Which of 10 crystals that contain zirconium has a maximum zone-centre phonon frequency without LO shift of 344 cm⁻¹, within 20 cm⁻¹? To find out, the maximum zone-centre phonon frequency without LO shift is calculated with LDA in VASP, one candidate at a time.

Earlier calculations already provide the volume per atom of each candidate, listed in the table below.

```
candidate,structure,volume per atom (Å³)
Zr2Au,I4/mmm,20.06
Sr2ZrPbO6,P4/mmm,14.21
Sr3ZrTi2O9,Cmmm,12.29
ZrO2,I4_1/amd,13.97
ZrMo2N3,P6_322,10.35
MgZrAlIr,F-43m,16.04
ZrO2,rutile,12.50
ZrHfPb2O6,P4/mmm,13.74
Zr2Cu,I4/mmm,18.22
Ba2ZrTiO6,Fm-3m,13.31
```

The choice is guided by a trend seen in earlier results for crystals that contain zirconium: those with a larger volume per atom mostly have a lower maximum zone-centre phonon frequency without LO shift.

For Zr2Cu, the first crystal tried, the result is 220 cm⁻¹. Being too low, the result points towards a smaller volume per atom, so MgZrAlIr is tried next. Its volume per atom is 16.04 Å³, and it yields 339 cm⁻¹. This result is close enough to the target of 344 cm⁻¹, which makes this crystal the one sought.